Which of the crystals with the rock-salt structure comes closest to the wanted minimum direct gap

Candidates from a set of 13 crystals with the rock-salt structure are calculated in turn, with HSE06@PBE in GPAW 26.7.0, until one has a minimum direct gap within 0.20 eV of 6.43 eV. The structures used here are those obtained by relaxation with PBEsol.

For all candidates, the mean atomic mass is known in advance. The values are as follows.

| candidate | mean atomic mass (u) |
|---|---|
| BaSe | 108.15 |
| RbI | 106.18 |
| NaH | 12.00 |
| NaI | 74.95 |
| KBr | 59.50 |
| KCl | 37.27 |
| LiCl | 21.20 |
| YN | 51.46 |
| LiBr | 43.42 |
| RbF | 52.23 |
| CsI | 129.91 |
| NaF | 20.99 |
| CaTe | 83.84 |

Among crystals with the rock-salt structure, a higher mean atomic mass has mostly gone with a smaller minimum direct gap in earlier results. The choice of candidates follows this. For the first candidate, NaI, the calculated minimum direct gap is 4.65 eV. This is too low, so a crystal with a lower mean atomic mass is next: LiBr, with 43.42 u. It gives 6.29 eV. The result matches the target of 6.43 eV within the tolerance. This crystal is the one looked for.